### The volume per atom of crystals that contain oxygen and the search for a target value

To find the crystal among 14 crystals that contain oxygen whose volume per atom is 14.1 Å³, within 0.4 Å³, the candidates were calculated one by one with the unnamed code at the PBE level. The table below lists the known mean atomic mass of all the candidates.

\begin{tabular}{lr}
\hline
candidate & mean atomic mass (u) \\
\hline
ScBiSeO2 (Cmcm) & 72.98 \\
NaLaRu2O6 (Fm-3m) & 46.00 \\
Nb3GeO8 (P4/mmm) & 39.95 \\
SiO2 (fluorite) & 20.03 \\
Li2GaInO4 (P-3m1) & 32.80 \\
HfPbO3 (I4/m) & 86.74 \\
Sr2ZrSnO6 (P4mm) & 48.12 \\
Li2TiCoO4 (P-1) & 23.08 \\
RbKSn2O3 (R-3m) & 58.57 \\
VBO3 (R-3c) & 21.95 \\
Mn2P2O7 (C2/m) & 25.80 \\
TiVMn2O6 (R3) & 30.47 \\
MgZnSn4O10 (Amm2) & 45.28 \\
YAl2BiO6 (I-42m) & 44.78 \\
\hline
\end{tabular}

The choice of candidates was guided by earlier results for crystals that contain oxygen, which show that those with a higher mean atomic mass mostly have a larger volume per atom as well.

1. The first candidate is Nb3GeO8, whose volume per atom comes out as 10.7 Å³.
2. Because the last result is too low, RbKSn2O3 was taken next, as its mean atomic mass of 58.57 u is higher, and the calculation gives 23.7 Å³.
3. Drawing a straight line through the last two results, the target would be reached at a mean atomic mass of about 44.82 u, so the nearest remaining candidate, YAl2BiO6 (44.78 u), was calculated next and gives 10.7 Å³.
4. According to a straight line through the last two results, a mean atomic mass of about 48.39 u should meet the target. The closest of the remaining crystals is Sr2ZrSnO6, with 48.12 u, which gives 14.2 Å³.

As this falls within the allowed deviation from 14.1 Å³, this crystal is the one that was sought, and the search stopped here.